Exercise: search 11 crystals that contain zirconium for a formation energy of -0.8789 eV/atom. The tolerance is 0.0900 eV/atom. We calculate one candidate at a time with PBEsol in VASP. We already know the volume per atom for every candidate from earlier calculations. They are collected in the following table.

| candidate | volume per atom (Å³) |
|---|---|
| Zr5C2N3 (C2/m) | 12.19 |
| ZrHf2TiO8 (I-42m) | 10.75 |
| ZrSi2GeSe8 (I-4) | 21.87 |
| ZrPdSi (half-Heusler) | 18.32 |
| Zr2GeSnO8 (P2/m) | 11.83 |
| ZrSiGeN4 (Cm) | 10.87 |
| Zr2HfS6 (P-3m1) | 18.38 |
| ZrHf2PdSi4 (Pm) | 16.52 |
| Zr2NiPt (P4/mmm) | 17.06 |
| ZrSiO4 (I-4m2) | 11.41 |
| ZrSi2N4 (Pm) | 12.12 |

Earlier results give us a guide for crystals that contain zirconium. The volume per atom and the formation energy mostly rise together in them. So a larger volume per atom points to a higher formation energy.

A first calculation for ZrSiO4 yields a formation energy of -2.9833 eV/atom.

This is too low. So we choose a crystal with a larger volume per atom: ZrPdSi, with 18.32 Å³. It gives -0.8248 eV/atom.

The value matches the target within the tolerance. This crystal is the one sought, found after two runs.